We look for the biaxial strain in the (001) plane at which NbVZnCdO7 (P1) has a band gap of 2.94 eV (to within 0.01 eV), using PBE in VASP. Runs can be performed at -3, -2, -1 and 0 %, but not at any intermediate setting.

The first calculation, at 0 %, yields 2.84 eV. Starting from an extreme setting, the first result came out too low. This leaves the settings on one side only, and the next run, with -1 %, yields 2.87 eV. A straight line through the last two runs reaches the target at about -3.3 %. The nearest available setting, -3 %, gives 2.94 eV. The result falls within the tolerance, and no further runs are needed.